Our aim was to locate the pressure at which Li2Te (antifluorite) has a lattice parameter a of 6.2692 Å, allowing a deviation of 0.0200 Å, and we did this through a series of r2SCAN calculations in the unnamed plane-wave code. The calculations could only be carried out at 0, 2, 4 and 6 GPa, so the answer has to be read from these settings.

The first run, at 0 GPa, gave 6.5132 Å.
The value obtained so far was too high, and since pressure usually shortens the lattice parameters, the search moved to 2 GPa, which gave 6.3724 Å.
A linear estimate from the latest two points places the target at roughly 3.5 GPa, and the run at the nearest setting, 4 GPa, returned 6.2612 Å.
Since this is within the tolerance, the search was complete.